We search for the share of Ge replaced by Ti that brings the density of GeO2 (P3_221) to 3.271 g/cm³ within 0.090 g/cm³, using PBE in VASP. The setup permits calculations at 0, 33.3, 66.7 and 100 % and at no other settings.

The first run, at 0 %, gives 4.031 g/cm³. The search opens at the extreme end of the range, and the result there is too high. That leaves settings on one side only. We run 33.3 % next and obtain 3.313 g/cm³. That meets the target of 3.271 g/cm³ within the tolerance, and the search stops.